Among 14 crystals that contain selenium, a crystal with a density of 4.4 g/cm³ ± 0.1 g/cm³ is sought. Candidates are calculated one by one with SevenNet-l3i5 in SevenNet 0.13.0. Each candidate is listed with its mean atomic mass, which is already known.

```
candidate,mean atomic mass (u)
MgCd2Se3 (P3m1),81
La2HSeSF (P3m1),68
Na4Mg2SeS3 (Pmm2),32
La2Ti2SeO5 (P4/mmm),53
Pb4Te2SeS (Pmm2),149
ZnPbSeS (P4/mmm),96
RbCuSe (half-Heusler),76
Ti3Se4 (P6_3/m),66
V2CuAuSe4 (P-6m2),85
AlGaAg2Se4 (Ama2),79
Mg3ZnSe4 (Cm),57
ZrHf3Se8 (P-42m),105
Cd6Te4SeS (P3),108
YAgSe2 (P3m1),89
```

Trend for crystals that contain selenium from earlier results: higher mean atomic mass, mostly higher density. The search follows this trend. The first candidate is YAgSe2. Its density comes out as 5.1 g/cm³. This is too high, so a crystal with a lower mean atomic mass is next: RbCuSe, with a mean atomic mass of 76 u. It gives 4.4 g/cm³. This is within the tolerance of the target, so this crystal is the one sought.